**Searching crystals that contain silicon for a chosen Debye temperature**

Goal: among 11 crystals that contain silicon, find one whose Debye temperature is 244.7 K within 20.0 K. Method: PBEsol calculations in the unnamed code, one candidate after another.

We already know the mean atomic mass of each candidate. These values are listed here.

```
candidate	structure	mean atomic mass (u)
HfSi2	Immm	78
ScGaSiGeO7	P1	30
Ti3SiC2	P6_3/mmc	33
WMoSi4	Cmmm	65
SrPt2Si	P6_222	126
GaAuSiSe4	I-4	87
SiSnN2O	Cc	38
Nb2Si2C3	I4/mmm	40
Au2HgSiTe4	I-42m	142
Mg2SiSnO6	R3	29
CaSiF6	Fm-3m	23
```

For crystals that contain silicon, earlier results give a useful rule: when the mean atomic mass is higher, the Debye temperature is mostly lower. The choice below follows this rule.

First, HfSi2 is calculated. The result is a Debye temperature of 410.1 K.

To lower the result, we choose a higher mean atomic mass. The candidate SrPt2Si (126 u) gives 235.5 K.

This crystal meets the target of 244.7 K within the tolerance. The search ends here, after two runs.